The aim here is to find the share of Mo replaced by Ta that gives Nb2WMo2 (Fmm2) a mean nearest-neighbour distance of 2.7445 Å, within 0.0030 Å. All runs use PET-OMat-S, in UPET. The available runs are limited to 0, 25, 50, 75 and 100 %.

A first run is made at 100 %. The result is 2.8046 Å. Too high a result at the end of the range leaves only one direction open. The first run gave such a result. The next run therefore uses 50 %. It yields 2.7781 Å. This is closer, but still short of the target. The next run goes on to 25 %. It gives 2.7538 Å. The target is not yet reached, though the step went the right way. The next run at 0 % gives 2.7438 Å. This lies close enough to the target of 2.7445 Å. The search stops after four runs.